Which of 10 crystals of space group I4/mmm has a maximum zone-centre phonon frequency without LO shift of 315.85 cm⁻¹, within 20.00 cm⁻¹? Candidates are calculated one by one with PBE in Quantum ESPRESSO 7.5.

The mean nearest-neighbour distance of every candidate is known from earlier calculations and listed below.

| candidate | mean nearest-neighbour distance (Å) |
|---|---|
| Hf2Au | 2.9844 |
| Sc2SeO2 | 2.2949 |
| Ba4Sb2O | 3.0381 |
| Ca4Sb2O | 2.6912 |
| Sr4Sb2O | 2.8681 |
| AgAuSn | 2.8180 |
| LiHf2 | 3.0367 |
| YSc2InN4 | 2.3246 |
| MgC2 | 1.5682 |
| Bi2SeO2 | 2.5412 |

In earlier results on crystals of space group I4/mmm, mean nearest-neighbour distances and maximum zone-centre phonon frequencies without LO shift mostly move in opposite directions: a larger mean nearest-neighbour distance, a lower maximum zone-centre phonon frequency without LO shift. That guides the choice. First up: Sc2SeO2. Result: 582.09 cm⁻¹. Above target, so Bi2SeO2 is chosen for its larger mean nearest-neighbour distance of 2.5412 Å. It yields 417.04 cm⁻¹. Joining the last two results by a straight line points to a mean nearest-neighbour distance of roughly 2.6922 Å. Ca4Sb2O lies nearest with 2.6912 Å and yields 319.20 cm⁻¹. The search ends here, after three runs. This crystal is the one sought.